**The effective hole mass of crystals that contain scandium and the choice of a crystal**

Among 12 crystals that contain scandium, one with an effective hole mass of 0.647 mₑ, within 0.040 mₑ, is sought. Candidates are calculated one at a time with LDA in GPAW 26.7.0.

Earlier calculations give the band gap of each candidate, as listed in the table below.

```
candidate,structure,band gap (eV)
ScNbO4,P-4m2,1.866
Sc2Si2O7,Fd-3m,3.856
Sc2Se3,P-3m1,0.837
ScTaSn2O6,Fm-3m,1.787
La2LuScO6,P-6m2,3.108
YSc3InN5,Cm,0.653
YScAlN3,Imm2,0.421
ScPdSb,half-Heusler,0.320
Sc3AlInN5,Imm2,0.746
Ca2ScTaO6,Fm-3m,3.119
RbScSe2,R-3m,1.125
ScAlGaN3,P3m1,1.281
```

In crystals that contain scandium, as earlier results show, the effective hole mass mostly rises with the band gap, being larger where the band gap is larger, and the choice follows this.

The search starts with Ca2ScTaO6, which gives 1.220 mₑ.

Too high. Moving to a smaller band gap, the next candidate is ScNbO4 (1.866 eV), which gives 1.238 mₑ.

For ScNbO4, the result departs from the target despite the rule of thumb. The band gap is evidently not the only factor, and the search proceeds. Since the result is too high, YSc3InN5 is taken next, with its smaller band gap of 0.653 eV. It gives 0.632 mₑ.

This crystal matches the target, and the search ends here.